### Finding the share of Ge replaced by Si at which Ge (diamond) reaches a given Young's modulus

We seek the share of Ge replaced by Si at which Ge (diamond) has a Young's modulus of 120 GPa. A deviation of 1 GPa is accepted. The Young's modulus is calculated with MACE-MPA-0, using MACE 0.3.16. Only the settings 0, 25, 62.5, 87.5 and 100 % can be computed. Values between them are not available.

At 62.5 %, the starting point, the value is 111 GPa.

So far the value is too low. To learn which way to go, we calculate at 87.5 % as well. This gives 120 GPa. The result is close enough to 120 GPa. The search is complete after two runs.